This search looks for the pressure that gives AlCo (CsCl type) a melting point of 2691.3 K, within 30.0 K. All runs use r2SCAN in VASP 6.6.1. Melting points come from a machine-learned potential, with a correction to r2SCAN. The choice is limited to 0, 2.5, 5 and 10 GPa. Runs at other settings are not possible.

Run 1, at 0 GPa: 2380.3 K. Run one was at an extreme setting. The value was below the target. Only one direction is left to search. 5 GPa was tried next. Result: 2600.5 K. Not far enough yet. Going on to 10 GPa gives 2765.5 K. Result: no available setting fits. The target of 2691.3 K falls between 5 GPa and 10 GPa. Neither result is within the tolerance. Best result: 10 GPa, with 2765.5 K. A straight line between the two would hit the target near 7.8 GPa.